Finding the share of In replaced by Al that gives InAs (zinc blende) a target lattice parameter a

The goal is a lattice parameter a of 5.979 Å, within 0.020 Å, for InAs (zinc blende), and the setting we vary is the share of In replaced by Al. All runs use LDA in GPAW. Because runs can only be done at 0, 25, 50, 75 and 100 %, the question has to be settled at one of these settings.

The search begins at 25 %, where the value is 5.918 Å.

Because the result is too low and the trend is not yet known, a second calculation follows at 50 %, with 5.821 Å.

A straight line through the last two runs reaches the target at about 9 %. The nearest available setting is 0 %, and it gives 6.020 Å.

The target of 5.979 Å lies between the results for 0 % and 25 %, two neighbouring settings, and neither is close enough to count. The search therefore ends with 0 % as the closest setting, at 6.020 Å. Linear interpolation between the two results suggests the target would be reached at about 10 %.